Using GPAW with PBE0@PBE, we search for the biaxial strain in its plane at which the band gap of HfSn2SeS5 (single layer) equals 2.158 eV, allowing 0.006 eV. Before the calculations, the structures were relaxed using PBEsol. Runs can be performed at -2.4, -1.2, 0, +1.2 and +2.4 %, but not at any intermediate setting.

Starting at 0 %, we obtain 2.118 eV. The value is below the target. A second run at -2.4 % is needed to find the direction, and gives 2.051 eV. Drawing a straight line through the latest two points puts the target near +1.4 %. At +1.2 %, the closest setting, the result is 2.147 eV. The trend is right but the step was too short, so we run at +2.4 % and get 2.176 eV. The search ends without a match. Results for +1.2 % and +2.4 %, two adjacent settings, enclose 2.158 eV but both miss the tolerance. We report +1.2 %, at 2.147 eV, as the closest, and estimate from a straight line that the target would be reached at about +1.7 %.